Below, the pressure is varied for La3Si2 (P4/mbm) until its change in volume per atom lies within 0.20 % of -5.23 %. The calculations were done in Quantum ESPRESSO 7.5 with LDA. Keep in mind that runs exist for 1, 2, 3 and 4 GPa only.

The first run, at 3 GPa, gives -4.12 %. That is too high, and one run alone does not show which way to go, so a second run is made at 2 GPa. It gives -2.80 %. A straight line through the two latest points meets the target at roughly 3.8 GPa, so the next run is at the nearest available setting, 4 GPa. It yields -5.30 %. That is close enough to the target of -5.23 %, and the search ends after three runs.

The following table gathers the runs discussed above and keeps the order in which they were made.

| pressure (GPa) | change in volume (%) |
|---|---|
| 3 | -4.12 |
| 2 | -2.80 |
| 4 | -5.30 |